Setting biaxial strain in the (0001) plane to reach a given minimum direct gap in BN (P6_3/mmc)

At which biaxial strain in the (0001) plane does BN (P6_3/mmc) have a minimum direct gap of 3.60 eV, within 0.01 eV? To be answered by LDA calculations in CP2K 2026.2. Runs are available only at -3, -2, -1 and 0 %.

The first calculation, at 0 %, gives 3.45 eV. Result of the first run is below the target. That run already sat at the limit of the range, so the search can only move one way. -1 % gives 3.52 eV. Estimate by straight line: -2.1 %. Next run at -2 %: 3.60 eV. The result is close enough to 3.60 eV. Search ends.